# Selection of crystals that contain tantalum by transverse speed of sound

Which of 11 crystals that contain tantalum has a transverse speed of sound of 3.1 km/s, within 0.1 km/s? The transverse speed of sound is calculated for one candidate at a time with PET-MAD-S 1.6 in UPET 0.3.1. Known values of mean atomic mass for the candidates are as follows.

| candidate | mean atomic mass (u) |
|---|---|
| ZrTaNb2N4 (P-6m2) | 64.25 |
| Ta3WC4 (R-3m) | 96.84 |
| ZrTa6C7 (C2/m) | 90.07 |
| Ti2Ta2NbVSi12 (C2) | 52.14 |
| TaNbVCN2 (Amm2) | 60.80 |
| TaNbC2 (P2/m) | 74.47 |
| Ta2Nb2PN3 (C2) | 77.59 |
| Ta2MoN3 (P-6m2) | 83.31 |
| Ta2Nb2CN3 (Cm) | 75.22 |
| Ta3W4 (R3) | 182.60 |
| TaPd8 (I4/mmm) | 114.70 |

Candidates are selected according to a trend among crystals that contain tantalum: earlier results show that a higher mean atomic mass mostly goes with a lower transverse speed of sound.

The first calculation, of ZrTaNb2N4, yields 4.3 km/s. To lower the result, Ta3WC4, with a higher mean atomic mass of 96.84 u, is calculated next: 3.2 km/s. This crystal is therefore the one sought, and the search ends.